The task here is to find the biaxial strain in the (11-20) plane at which the mean nearest-neighbour distance of Al2Ga3InAs6 (P3m1) comes to 2.478 Å, within 0.001 Å. We answer it by calculation with PBEsol in VASP. Calculations are available only at the following settings: -1, -0.5, 0, +0.5 and +1 %.

A first calculation at 0 % yields 2.471 Å. It helps here to recall that stretching a crystal usually moves its atoms apart. The value obtained so far is too low, so the next run uses +0.5 %, on the side this indicates, and yields 2.478 Å. This is close enough to the target, and no further run is needed.